Tuning the volume per atom of Ge2PbSe3 (P-3m1) by biaxial strain in the (0001) plane

The aim was to find the biaxial strain in the (0001) plane at which Ge2PbSe3 (P-3m1) has a volume per atom of 25.34 Å³, to within 0.02 Å³, using MACE-MPA-0 calculations in MACE 0.3.16. Calculations are available only at -0.8, 0, +0.8 and +1.6 %, so the answer is limited to these settings.

We started at 0 %, which gives 25.00 Å³.

Given that stretching a crystal usually gives it more volume, a value that is too low points toward +1.6 %, and the run there gave 25.33 Å³.

The result falls within the tolerance, so no further runs are needed. In total the search took two runs.